We ask at which thickness of a film with (11-20) faces the band gap of CdTe (wurtzite) reaches 1.28 eV, within 0.02 eV, and answer this with PBE calculations in VASP. It should be kept in mind that the calculations were restricted to 7, 9.3, 11.7 and 14 Å.

A first calculation at 9.3 Å gives a value of 1.58 eV. This is too high, and a single run does not show which way to go, so a second run is made at 14 Å. It gives 1.29 eV. The value falls within the tolerance, and the search stops here, having used two runs.